We look for the biaxial strain in the (10-10) plane that brings the mean nearest-neighbour distance of HfWN2 (P-6) to 2.076 Å (tolerance 0.001 Å), calculating with LDA in SIESTA. The choice is limited to -1.6, -0.8, 0, +0.8 and +1.6 %. Settings in between can't be run.

The search begins at +1.6 %, with a result of 2.078 Å. The value so far is too high. Since stretching a crystal usually moves its atoms apart, the next setting to try is 0 %. It gives 2.073 Å. A linear estimate from the last two points puts the target near +0.96 %. We run the closest available setting, +0.8 %, and get 2.075 Å. That matches 2.076 Å within the tolerance, so no more runs are needed.